Among 10 films with (010) faces, I looked for one with an ionisation energy of 4.72 eV, within 0.20 eV. I calculated the ionisation energy with r2SCAN in the unnamed plane-wave code, one candidate at a time. Each candidate's mean nearest-neighbour distance is known from earlier calculations and is given in the following table.

```
candidate	crystal structure	film	mean nearest-neighbour distance (Å)
CuWO4(010)	P2/c	16.6 Å	1.85
OsP2(010)	Pnnm	11.8 Å	2.25
Na6ZnSn2(010)	C2/m	11.0 Å	2.91
SrSnS2(010)	P2_1/c	5.8 Å	2.66
HfO2(010)	P2_1/c	10.4 Å	2.03
CrIn2TeO8(010)	Cmmm	6.9 Å	1.96
TlAgTe(010)	Pnma	4.8 Å	2.89
Li3Al2GaO6(010)	C2/m	8.5 Å	1.88
TaGaO4(010)	P2/c	11.2 Å	1.90
Zn2SiO4(010)	Pbam	4.7 Å	1.81
```

Among films with (010) faces, the earlier calculations mostly pair a larger mean nearest-neighbour distance with a lower ionisation energy. I applied this rule only to films with (010) faces when choosing the next candidate.

1. I calculated OsP2(010) first. The result was 5.55 eV.
2. The value lies above the target, so I went on to TlAgTe(010), whose mean nearest-neighbour distance is larger (2.89 Å). It gave 3.91 eV.
3. From a linear estimate through the last two results, the target lies near a mean nearest-neighbour distance of 2.57 Å. The closest remaining candidate is SrSnS2(010), at 2.66 Å. It gave 4.04 eV.

After three runs, I stopped the search without a match. Judging from the results so far and the rule that guided the search, the wanted crystal should have a mean nearest-neighbour distance between 2.25 Å and 2.66 Å, but none of the untried candidates lies in that range. The closest result was that of SrSnS2(010), at 4.04 eV.